For Ti2FeSe2S2 (C2/m), the question was at which pressure its lattice parameter a would equal 12.3193 Å, to within 0.0200 Å. Runs with PBE in CP2K were made to answer it. Runs could be performed only at 0, 5, 10 and 20 GPa.

Starting at 0 GPa, the first result was 12.6242 Å. At this stage the result was too high. It is known that pressure usually shortens the lattice parameters, so the search moved to 5 GPa. There the value was 12.4609 Å. A straight line through the last two runs reached the target at about 9.3 GPa. The nearest available setting was 10 GPa, which gave 12.3321 Å. The result lay within the tolerance of the target, so the search for 12.3193 Å was complete after three runs.

Each run described above appears in the table below, ordered by when it was made.

| pressure (GPa) | a (Å) |
|---|---|
| 0 | 12.6242 |
| 5 | 12.4609 |
| 10 | 12.3321 |